Question: at which pressure does the volume per atom of PbSb2O6 (P-31m) reach 13.641 Å³, within 0.080 Å³? Answered with PET-OMat-S calculations in UPET 0.3.1. Runs are limited to 0, 3, 6 and 12 GPa.

Initial setting 0 GPa gives 15.280 Å³. Current value: too high. It is known that pressure lowers the volume per atom. This points to 3 GPa as the next setting, and it gives 14.779 Å³. A straight line through the last two runs reaches the target at about 9.8 GPa. Nearest available setting: 12 GPa, giving 13.613 Å³. That is near enough to 13.641 Å³, so the search ends after three runs.